The question is which pressure gives Al2O3 (R-3c) a band gap of 9.716 eV, allowing a deviation of 0.020 eV. I answer it with GPAW, at the GLLB-SC level. The structures used here had been relaxed beforehand with PBEsol, not with the method of the calculations themselves. Calculations can be done at 0, 2, 4 and 8 GPa and at no other settings.

At 0 GPa the result is 9.610 eV. The first run used a setting at one end of the available range, and its result was too low. Only the settings on one side of it are left, so I run 2 GPa next. It gives 9.722 eV. With this value inside the tolerance, the search is complete after two runs. If I interpolate between the runs, exactly 9.716 eV falls at roughly 1.89 GPa.